**Screening crystals that contain hydrogen by volume per atom**

Which of 14 crystals that contain hydrogen has a volume per atom of 17.5 Å³, within 0.4 Å³? The volume per atom is calculated with PBEsol in GPAW 26.7.0, one candidate at a time. The mean atomic mass of each candidate is already known:

| candidate | structure | mean atomic mass (u) |
|---|---|---|
| AlHSe2 | Pnma | 46.48 |
| Ti2HF | P-4m2 | 28.93 |
| SiTeH2 | P4/mmm | 39.43 |
| SrCa2Ga3Ge3H3 | R3 | 49.82 |
| CaGaGeH | P3m1 | 45.86 |
| ZrH4 | Cmcm | 19.05 |
| Ag2HCl | R-3m | 63.05 |
| Ba2HgH6 | I4/mmm | 53.48 |
| Ni2HN | P-4m2 | 33.10 |
| BaAlSiH | P3m1 | 48.35 |
| Li4TiH4 | I4/m | 8.85 |
| BaInCuH6 | F-43m | 35.75 |
| SrTiCuH6 | F-43m | 22.79 |
| BaGaCuH6 | F-43m | 30.74 |

For crystals that contain hydrogen, earlier results link a higher mean atomic mass to a larger volume per atom in most cases, which helps pick the next candidate. ZrH4 comes first. Its volume per atom is 9.6 Å³. The result falls short of the target, so a crystal with a higher mean atomic mass follows. SrCa2Ga3Ge3H3, with 49.82 u, gives 17.7 Å³. The result lies within the tolerance, so this is the crystal being sought.